A search over pressure for a chosen volume per atom of NaBiO3 (R-3)

For NaBiO3 (R-3), the question was at which pressure its volume per atom would equal 13.659 Å³, to within 0.050 Å³. Runs with PBEsol in SIESTA 5.4.2 were made to answer it. Runs could be performed only at 0, 1.5, 3, 4.5 and 6 GPa.

The search began at 0 GPa, which gave 14.869 Å³. At this stage the result was too high. It is known that pressure lowers the volume per atom, so the search moved to 3 GPa. There the value was 14.132 Å³. A linear estimate from the last two runs put the target at about 4.9 GPa, so the next run was made at the nearest available setting, 4.5 GPa. It gave 13.825 Å³. A straight line through the last two runs reached the target at about 5.3 GPa. The nearest available setting was 6 GPa, which gave 13.552 Å³. For 4.5 GPa and 6 GPa, two neighbouring settings, the results enclosed the target of 13.659 Å³ without either coming within the tolerance. I therefore recorded 6 GPa as the closest, with 13.552 Å³. Along a straight line between the two results, the target was reached at about 5.4 GPa.